Among 11 crystals of space group Amm2, we seek one whose mean nearest-neighbour distance is 2.7793 Å within 0.0300 Å, calculating candidates one by one with PBE in VASP 6.6.1.

The search can draw on the mean atomic mass, which is known for every candidate:

```
candidate  mean atomic mass (u)
CaMgTi4O8                  27.4
In4Sb3As                  112.4
ZrHf2GeO8                  54.1
Zr3TiO8                    37.5
Al3GaSb3P                  68.4
ZrNbCu2                    77.8
Ca4Bi2PN                   77.9
CaZn3Te4                   93.3
Mg3Cd5Te8                 103.5
KLiH2O2                    13.3
Ba8Pb2AsP                 134.9
```

Earlier results show a trend among crystals of space group Amm2: the mean atomic mass and the mean nearest-neighbour distance mostly rise together, so a higher mean atomic mass points to a larger mean nearest-neighbour distance. The candidates are chosen accordingly. For ZrHf2GeO8, the first candidate, the result is 1.9653 Å. The value is too low, which points to a higher mean atomic mass. The next candidate, In4Sb3As at 112.4 u, gives 2.7810 Å. This crystal is the one sought, which ends the search after two runs.